# Finding the share of N replaced by P that gives GaN (zinc blende) the wanted mean nearest-neighbour distance

At which share of N replaced by P does the mean nearest-neighbour distance of GaN (zinc blende) reach 2.043 Å, within 0.020 Å? We answer this with PBE calculations in VASP. The workflow accepts only 0, 25, 62.5, 75 and 100 % as settings, so the answer has to come from this list.

The first run, at 100 %, gives 2.384 Å. Our first run sits at an extreme setting, and its value comes out too high. Only settings on one side remain, so we try 62.5 % next, which gives 2.139 Å. Since the last step helps but is too small, we go on to 0 % and obtain 1.970 Å. A straight line through the last two runs reaches the target at about 27 %. The nearest available setting is 25 %, which gives 2.057 Å. This lies within the tolerance, so the search stops here after four runs.

Here are all of these runs in one table, in the order we ran them.

| share replaced (%) | mean nearest-neighbour distance (Å) |
|---|---|
| 100 | 2.384 |
| 62.5 | 2.139 |
| 0 | 1.970 |
| 25 | 2.057 |